### Which biaxial strain in the (0001) plane brings the electronic permittivity of TiSiC2 (R3m) to a set value?

We look for the biaxial strain in the (0001) plane that brings the electronic permittivity of TiSiC2 (R3m) to 11.54, with a tolerance of 0.01. Each run uses r2SCAN in the unnamed code. Only the settings -2, -1, 0, +1 and +2 % are available for runs.

The search begins at 0 %, which gives 11.58. Too high, and with only one point you cannot tell the direction. The next run, at -1 %, gives 11.67. Since the result moved away from the target, you go the other way to +1 %. The result is 11.52. No setting reaches the target of 11.54. The neighbouring settings 0 % and +1 % give results on either side of it, but neither lies within the tolerance. The closer one is +1 %, with 11.52. A straight line between the two results crosses the target at about +0.7 %.

Here are all the runs so far, listed in the order in which they were done.

```json
[
  {"strain (%)": 0, "electronic relative permittivity": 11.58},
  {"strain (%)": -1, "electronic relative permittivity": 11.67},
  {"strain (%)": 1, "electronic relative permittivity": 11.52}
]
```